**Search over biaxial strain in the (001) plane for a set density of Zr2Ag (I4/mmm)**

Question: at which biaxial strain in the (001) plane does the density of Zr2Ag (I4/mmm) reach 7.752 g/cm³, within 0.004 g/cm³? Calculations with PBEsol in the unnamed code are used to find out. We can set up runs at -0.75, 0, +0.75 and +1.5 % and at no other setting.

The first setting tried is 0 %, which gives 7.812 g/cm³.

Current value too high. As stretching a crystal usually lowers its density, +0.75 % is the setting to try now. It gives 7.783 g/cm³.

Straight-line estimate: +1.55 %. The run at +1.5 %, nearest to it, yields 7.752 g/cm³.

This meets the target of 7.752 g/cm³. Search ends.

For reference, here is the full list of runs so far, oldest first.

```
strain (%)  density (g/cm³)
0                     7.812
0.75                  7.783
1.5                   7.752
```